**Mean nearest-neighbour distance of ZrTiNb2N4 (C2/m) as a function of strain along [100] under uniaxial stress**

At which strain along [100] under uniaxial stress does ZrTiNb2N4 (C2/m) reach a mean nearest-neighbour distance of 2.1716 Å, to within 0.0005 Å? This is settled by PBE calculations run in Quantum ESPRESSO. Runs can be done at -1, 0, +1 and +2 % only.

At 0 %, the first calculation returns 2.1702 Å.

Because stretching a crystal usually moves its atoms apart, a value that is too low means stepping toward +2 %. Result: 2.1757 Å.

The target lies between the results at 0 % and +2 %, so the next run is at +1 %, between the two. It gives 2.1729 Å.

Outcome: nothing within tolerance. Results for the neighbouring settings 0 % and +1 % lie on either side of 2.1716 Å. +1 % comes closest with 2.1729 Å, and a straight line between the two reaches the target at about +0.5 %.